The task is to find which of 13 crystals of space group P4/mmm has a density of 5.787 g/cm³, within 0.200 g/cm³. The density is calculated for one candidate at a time with PBEsol in VASP. Known values of the mean atomic mass are available for all candidates and are given in the following table.

```
candidate    mean atomic mass (u)
Hf2VNi                      116.7
Ti2AlRh                      56.4
Cs2SrV4O12                   39.4
TiAl4Ag2Mo                   58.4
MnFe6Pd                      62.1
ZrZn4Bi2As2                 102.3
MgCu3O4                      34.9
InAu2N                      130.7
Fe6CoNi5                     57.3
Ba2TiTaO6                    59.9
TiCrCN                       31.5
Ti2InS4I                     58.2
TaPb2BiO6                    90.0
```

Earlier results for crystals of space group P4/mmm show that those with a higher mean atomic mass mostly have a higher density. This guides the choice of candidates.

MgCu3O4 is calculated first. Its density is 6.303 g/cm³.

With the value too high, the next choice is TiCrCN, whose mean atomic mass of 31.5 u is lower. The calculation gives 5.868 g/cm³.

This meets the target within the tolerance, and the crystal sought is thus identified.